**Finding a crystal with a chosen minimum optical phonon frequency among crystals of space group Cm**

Which of these 15 crystals of space group Cm has a minimum optical phonon frequency of 92.23 cm⁻¹, within 3.00 cm⁻¹? I calculate the minimum optical phonon frequency one candidate at a time, with MACE-MPA-0 in MACE 0.3.16. Known bulk moduli of the candidates, from earlier calculations:

| candidate | bulk modulus (GPa) |
|---|---|
| Zr3W3C5 | 245.54 |
| Lu2TiNbO7 | 98.01 |
| GaIn5As6 | 52.95 |
| Si5Ge3C2 | 91.28 |
| Si2Ge2Sn | 66.89 |
| Al3Ga2AsN6 | 139.21 |
| Mg3HgO4 | 94.02 |
| LiZrTiBiO6 | 49.70 |
| GeSnO3 | 43.29 |
| Al3Ga3PN5 | 135.40 |
| Cu2HgSiTe3Se | 46.51 |
| VW2Si5Ge | 237.21 |
| LaLu3Y2O9 | 141.31 |
| Y2HfTiO7 | 113.89 |
| MnZnCd2S4 | 54.18 |

I rely on a trend seen in earlier results for crystals of space group Cm: a higher bulk modulus usually means a higher minimum optical phonon frequency.

GeSnO3 comes first. It gives 57.85 cm⁻¹.

Too low a result was obtained, and the next candidate, Y2HfTiO7, was picked for its higher bulk modulus of 113.89 GPa. Its result is 93.37 cm⁻¹.

So this is the one, and I stop here.